The question is at which biaxial strain in the (001) plane the volume per atom of FeNi2Pt (Pmmm) reaches 11.41 Å³, within 0.03 Å³. Calculations with EAM in LAMMPS answer it. Calculations are available only at -2.4, -1.2, 0, +1.2 and +2.4 %.

The first setting tried is −2.4 %. The calculation gives 11.28 Å³. The current value is too low. From physics, stretching a crystal usually gives it more volume. The search therefore moves to 0 %. This run gives 11.53 Å³. A straight line through the two latest runs suggests about −1.2 %. The run is made at −1.2 %, the closest available setting. It gives 11.40 Å³. With 11.40 Å³ at −1.2 %, the target is met. The search took three runs.